This search goes through 16 bismuth-doped crystals to find a maximum gap near the Fermi level of 2.62 eV, within 0.10 eV. We calculate the maximum gap near the Fermi level with HSE06 in the unnamed code for one crystal at a time. Earlier calculations provide the following values of the distance to the site's neighbours for the candidates.

```
candidate   crystal structure                      defect  mean distance to neighbours (Å)
Ga4CdSb4Se                R3m  Bi-doped, cell of 40 atoms                           2.7667
ZrSiO4               I4_1/amd  Bi-doped, cell of 48 atoms                           2.0186
La2MgGeO6                 R-3  Bi-doped, cell of 70 atoms                           2.1413
ZnS                  wurtzite  Bi-doped, cell of 36 atoms                           2.7548
Si                       Cmcm  Bi-doped, cell of 60 atoms                           2.6531
SiB3                     Imma  Bi-doped, cell of 64 atoms                           2.1960
Cu2ZnSnS4                 I-4  Bi-doped, cell of 40 atoms                           2.5996
Sn3Pb3Se5S               P3m1  Bi-doped, cell of 48 atoms                           2.9286
CdSiP2                  I-42d  Bi-doped, cell of 40 atoms                           2.7602
Cu2ZnSnSe4              I-42m  Bi-doped, cell of 40 atoms                           2.8111
Mg2SiO4                 P-3m1  Bi-doped, cell of 42 atoms                           2.0826
MgSiO3                   C2/c  Bi-doped, cell of 40 atoms                           2.0783
In2Si2O7                 C2/m  Bi-doped, cell of 33 atoms                           2.3606
SiS2                    I-42d  Bi-doped, cell of 48 atoms                           2.5747
BeSe              zinc blende  Bi-doped, cell of 54 atoms                           2.7221
Ga2TeSe2               I4_1md  Bi-doped, cell of 30 atoms                           2.7150
```

Earlier results for bismuth-doped crystals guide the search. In these crystals, the maximum gap near the Fermi level is mostly smaller when the distance to the site's neighbours is larger.

For Bi-doped Cu2ZnSnSe4, the first candidate, the calculated maximum gap near the Fermi level is 0.53 eV.

The result lies below the target. We therefore turn to Bi-doped SiB3, whose distance to the site's neighbours of 2.1960 Å is smaller, and obtain 1.75 eV.

Since the value is too low, we choose Bi-doped ZrSiO4, with a smaller distance to the site's neighbours of 2.0186 Å. The calculation gives 2.56 eV.

That matches the target of 2.62 eV, and the search stops after three runs.